To find the biaxial strain in the (0001) plane that gives Ga5InSbAs5 (P3m1) a volume per atom of 25.000 Å³ within 0.080 Å³, I ran a series of SevenNet-l3i5 calculations with SevenNet. Only a fixed set of settings could be run, namely -2.4, -1.2, 0, +1.2 and +2.4 %.

My first calculation was made at 0 % and gave 25.759 Å³. The last result was too high, and because stretching a crystal usually gives it more volume, the following run used −1.2 %. It returned 25.351 Å³. The last two runs, joined by a straight line, point to about −2.2 %. I therefore calculated at −2.4 % and obtained 24.945 Å³. With this value inside the tolerance, I ended the search, having made three runs.

All of the calculations discussed above are summarised in the following table in order of execution.

| strain (%) | volume per atom (Å³) |
|---|---|
| 0 | 25.759 |
| −1.2 | 25.351 |
| −2.4 | 24.945 |